It is to be found which of 11 crystals that contain gallium reaches a band gap of 1.47 eV to within 0.08 eV. For this, TM calculations in VASP 6.6.1 are run on one candidate at a time. Before the values were calculated, the structures were relaxed with HSE06. Known values of the mean atomic mass are available for every candidate, as listed here.

| candidate | mean atomic mass (u) |
|---|---|
| GaAlP2 (P3m1) | 39.7 |
| Ga2O3 (Pbcn) | 37.5 |
| AlGaTeS2 (Pmm2) | 57.7 |
| SrAlGaS4 (P4/nbm) | 44.7 |
| GaBiTeO6 (P312) | 55.8 |
| Al4GaSb2AsP2 (C2) | 55.8 |
| NbGaO4 (P2/c) | 37.8 |
| GaAlAs2 (P3m1) | 61.6 |
| Al4GaAsP4 (Cm) | 37.6 |
| Al4GaAs3P2 (Imm2) | 46.4 |
| GaAlSb2 (P3m1) | 85.1 |

Among crystals that contain gallium, a higher mean atomic mass has mostly been found together with a smaller band gap in earlier results. The choice of the next candidate is guided by this.

A first calculation was made for GaAlSb2, giving 0.43 eV. Since the result was too low, GaAlAs2 was chosen next for its lower mean atomic mass of 61.6 u. A value of 1.07 eV was obtained. Drawing a straight line through the last two results gives a mean atomic mass of about 46.9 u for the target. Among those left, Al4GaAs3P2 (46.4 u) is nearest, and it yielded 1.42 eV. The target of 1.47 eV is met by this crystal, so the search is ended here.